Goal: find one of 12 single layers that contain sulfur with an effective hole mass of 0.35 mₑ, within 0.02 mₑ. Candidates are calculated one by one with PBE+D3(BJ) in VASP.

Earlier calculations give the minimum direct gap of every candidate. The values are listed below.

```
candidate,minimum direct gap (eV)
GeSn3Se7S,0.55
In4TeSeS2,1.37
ZrHf3Se7S,0.49
Zr2HfSnS8,1.23
SnS2,1.83
WS2,1.93
GeS2,1.68
Al2SeS,2.70
W4Se7S,1.63
W2TeS3,1.63
MoS2,1.79
W3MoTeS7,1.71
```

For single layers that contain sulfur, earlier results link the two properties. Those with a larger minimum direct gap mostly have a larger effective hole mass. The next candidate is chosen on this basis.

We start with Al2SeS. It gives 2.43 mₑ. Too high. We pick a candidate with a smaller minimum direct gap, GeSn3Se7S (0.55 eV). The result is 0.36 mₑ. This is the one that was looked for. The search stops after two runs.